Which biaxial strain in the (001) plane gives BAs (zinc blende) a maximum zone-centre phonon frequency without LO shift of 691.6 cm⁻¹, within 1.0 cm⁻¹? We address this with PBE calculations in GPAW. Calculations are available only at -2.4, -1.6, -0.8 and 0 %.

The first run, at 0 %, gives 682.2 cm⁻¹.

A value that is too low results from the first, extreme setting. Only the settings on one side stay in play. -1.6 % follows and gives 699.2 cm⁻¹.

A straight line through the last two runs reaches the target near -0.88 %. The nearest available setting is -0.8 %. It gives 690.9 cm⁻¹.

It matches 691.6 cm⁻¹ within the tolerance. The search ends after three runs.